**Tuning the mean nearest-neighbour distance of SiGe5 (P-3m1) by biaxial strain in the (0001) plane**

I want to know at what biaxial strain in the (0001) plane the mean nearest-neighbour distance of SiGe5 (P-3m1) comes to 2.3941 Å, within 0.0020 Å, and I determine this from PBEsol calculations run in GPAW. My runs are limited to -3, -2, -1 and 0 %.

The first run, at 0 %, gives 2.4320 Å. Status: the value is too high. From physics, stretching a crystal usually moves its atoms apart. I therefore ran −2 % next, which returned 2.4067 Å. A linear estimate from the last two points puts the target near −3.0 %. I ran the closest setting, −3 %, and got 2.3932 Å. This is close enough to the target of 2.3941 Å, and the search ends after three runs.